We are given 12 crystals that contain zinc. We look for one whose effective electron mass equals 0.206 mₑ to within 0.030 mₑ. Each candidate is calculated separately with PBEsol in Quantum ESPRESSO.

We already know the minimum direct gap for every candidate from earlier calculations. They are collected in the following table.

```
candidate                  minimum direct gap (eV)
RbZnF3 (cubic perovskite)                    5.163
Mn4ZnCdO8 (F222)                             0.870
CaZn2CdO4 (Amm2)                             0.813
Zn4Te2SeS (Pm)                               0.336
CaMgZnO3 (P3m1)                              1.831
Zn3AlGaO6 (R3m)                              1.312
ZrZnAl2N4 (Pm)                               2.472
Zn3HgSe2S2 (Amm2)                            0.691
Ta2ZnO6 (P4_2/mnm)                           2.856
ZnGeSn2O6 (R3)                               2.214
ZnCd2HgS4 (P-4m2)                            0.626
Zn4CdS5 (I-4m2)                              1.710
```

Earlier results for crystals that contain zinc show a trend. Those with a larger minimum direct gap mostly have a larger effective electron mass. We use this to guide the choice.

The search begins with ZnCd2HgS4, which gives 0.086 mₑ. The result falls short of the target. The next candidate should have a larger minimum direct gap. We take Mn4ZnCdO8, whose minimum direct gap is 0.870 eV, and obtain 0.923 mₑ. The result exceeds the target. The next candidate should have a smaller minimum direct gap. We take Zn3HgSe2S2, whose minimum direct gap is 0.691 eV, and obtain 0.078 mₑ. This is too low. So we choose a crystal with a larger minimum direct gap: CaZn2CdO4, with 0.813 eV. It gives 0.202 mₑ. This is within the tolerance. So this crystal is the one we were looking for.